The aim is to find, among 12 crystals of space group P2/m, one with a formation energy of -0.41 eV/atom within 0.05 eV/atom. Candidates are calculated one by one using r2SCAN in VASP.

The mean nearest-neighbour distance of each candidate is known from earlier calculations and is listed below.

| candidate | mean nearest-neighbour distance (Å) |
|---|---|
| TiTaNb2Re4 | 2.707 |
| ScAlIn2N4 | 2.192 |
| CrNiPdPt | 2.652 |
| Al5InN6 | 2.032 |
| NbW2Mo | 2.754 |
| SiGeSn2 | 2.571 |
| Al6Cu2Rh | 2.501 |
| YAl5N6 | 2.033 |
| ZrHfTiN3 | 2.205 |
| HfTiTa4Nb4C10 | 2.221 |
| V6CN5 | 2.033 |
| VPdTe2S2 | 2.453 |

Earlier results for crystals of space group P2/m show that those with a larger mean nearest-neighbour distance mostly have a higher formation energy, and this guides the choice of the next candidate. The first candidate is ScAlIn2N4, with a calculated formation energy of -0.77 eV/atom. As the value falls short of the target, a crystal with a larger mean nearest-neighbour distance is chosen next. This is VPdTe2S2, at 2.453 Å, and the result is -0.42 eV/atom. The value is close enough to -0.41 eV/atom, so this is the crystal required.